Using PBEsol in VASP 6.6.1, we search for the pressure at which the minimum optical phonon frequency of Pt2Si (I4/mmm) equals 142 cm⁻¹ to within 1 cm⁻¹. Here the choice is limited: a run can be performed at 0, 2.5, 5 and 7.5 GPa, and at no other setting.

Our first run is made at 0 GPa and returns 138 cm⁻¹. A value that is too low at an end of the range tells us which way to go, since settings exist on one side only. The next step is 2.5 GPa, and this run gives 142 cm⁻¹. This meets the target of 142 cm⁻¹ within the tolerance, which brings the search to an end.